### Exercise: finding a wanted band gap among crystals of space group P1

There are 11 candidates, all of them crystals of space group P1. We want one with a band gap of 0.9 eV, accurate to 0.2 eV. The calculations use AM05, run in SIESTA. Earlier calculations give the mean nearest-neighbour distance of each candidate. The table below lists these values.

\begin{tabular}{lr}
\hline
candidate & mean nearest-neighbour distance (Å) \\
\hline
In4As2PN & 2.4002 \\
Cu4SiGeS6 & 2.2114 \\
Li4SiGeS6 & 2.2373 \\
Si10Ge5Sn & 2.3898 \\
SiGe & 2.3974 \\
Zr3HfSe8 & 2.6551 \\
La2B4BrClO8 & 1.6790 \\
Al5GaSb2As4 & 2.5011 \\
Ag4SiGeS6 & 2.2758 \\
SiO2 & 1.6286 \\
K8TiPbO8 & 2.2692 \\
\hline
\end{tabular}

Among crystals of space group P1, a larger mean nearest-neighbour distance mostly goes with a smaller band gap. This is known from earlier results. It helps us choose the next candidate. The search begins with K8TiPbO8, which gives 1.8 eV. We are above the target. We therefore move to a larger mean nearest-neighbour distance. The candidate In4As2PN has 2.4002 Å and gives 0.0 eV. A linear estimate from the last two results suggests a mean nearest-neighbour distance of about 2.3347 Å. Among those left, Si10Ge5Sn is nearest, at 2.3898 Å. Its result is 0.5 eV. The last result lies below the target. We pick Ag4SiGeS6, since its mean nearest-neighbour distance of 2.2758 Å is smaller. Its result is 0.7 eV. The result agrees with the target 0.9 eV within the tolerance. The search ends with this crystal after four runs.